Search for the biaxial strain in its plane at which WMoO6 (single layer) reaches a set mean nearest-neighbour distance

Using UPET with PET-MAD-S 1.6, I determine at which biaxial strain in its plane the mean nearest-neighbour distance of WMoO6 (single layer) is 1.799 Å, to within 0.001 Å. The set of settings I can compute is fixed to -2, -1, 0, +1 and +2 %, and no other setting can be checked.

The first run, at 0 %, gives 1.793 Å.

The result so far is too low. Since stretching a crystal usually moves its atoms apart, I move to +1 %, which gives 1.799 Å. This is within the tolerance, so I stop here.